Setting the density of AlIn4SbP4 (I-4) through the choice of share of P replaced by As

We seek the share of P replaced by As at which the density of AlIn4SbP4 (I-4) reaches 5.07 g/cm³ within 0.03 g/cm³, using calculations with PBEsol in Quantum ESPRESSO. The accessible settings are limited to 0, 25, 50, 75 and 100 %.

The calculation at 0 % comes first and gives 4.73 g/cm³.

The first run used an extreme setting and gave a value below the target, so only settings on one side remain. The next is 50 %, which gives 5.07 g/cm³. This lies within tolerance, so the search stops after two runs.